## Finding the biaxial strain in the (100) plane that gives Ge2BiSbTeSe4 (Cm) the wanted mean nearest-neighbour distance

At what biaxial strain in the (100) plane does the mean nearest-neighbour distance of Ge2BiSbTeSe4 (Cm) come to 2.6640 Å (within 0.0005 Å)? To find out, we ran PBE calculations in GPAW 26.7.0. The available settings are -3.6, -2.4, -1.2 and 0 %, and no others can be run.

Our first run is at 0 %, with a result of 2.6610 Å. With the first run at one end of the range and its value too low, the remaining choices all lie on one side. Running -2.4 % gives 2.6682 Å. A linear estimate based on the last two runs lands at about -1.0 %. The run at the nearest setting, -1.2 %, gives 2.6640 Å. With that, the result is inside the tolerance and no further runs are needed.